The aim is to identify which of 12 films with (001) faces has an ionisation energy of 6.786 eV within 0.100 eV. Candidates are calculated one after another with r2SCAN in GPAW.

Below, each candidate is listed with its band gap from earlier calculations.

| candidate | crystal structure | film | band gap (eV) |
|---|---|---|---|
| PbF2(001) | Pnma | 3.8 Å | 4.99 |
| MgTi2O5(001) | Cmcm | 10.0 Å | 2.71 |
| SiSn(001) | Pmma | 12.2 Å, H-capped | 0.56 |
| HfSnO4(001) | P2_1/m | 13.6 Å | 2.79 |
| AgCl(001) | rock salt | 16.3 Å | 1.52 |
| Si3Sn(001) | Cmcm | 8.0 Å, H-capped | 1.40 |
| LiH(001) | rock salt | 4.0 Å | 2.78 |
| Pb3TeSe2(001) | Immm | 13.2 Å | 1.18 |
| TaAlO4(001) | P2/c | 4.9 Å | 3.19 |
| MgH2(001) | rutile | 13.5 Å | 3.98 |
| KNaTe(001) | Pnma | 13.9 Å | 2.38 |
| MgTiO3(001) | C2/m | 12.7 Å | 3.37 |

Among films with (001) faces, earlier results show that the ionisation energy is mostly higher where the band gap is larger. The candidates are chosen with this in mind.

The calculation of Si3Sn(001) is carried out first and gives 4.818 eV. A larger band gap is sought in the next candidate because the last result lies below the target. This leads to MgTiO3(001), with 3.37 eV, which gives 6.847 eV. This is within the tolerance around the target of 6.786 eV, so this crystal is the one sought. The search is ended after two runs.